To find the thickness of a film with (10-10) faces at which AuSn (NiAs type) has a density of states near the Fermi level of 0.66 states/eV per atom, within 0.01 states/eV per atom, a series of PBE calculations was run in GPAW 26.7.0. Runs can be performed at 3.8, 7.6, 11.5 and 15.3 Å, and at no settings in between.

A first calculation at 11.5 Å returns 0.53 states/eV per atom. The value is below the target. Since one run alone does not indicate the direction, a second calculation follows at 3.8 Å, yielding 0.66 states/eV per atom. The value is close enough to the target, and the search ends after two runs.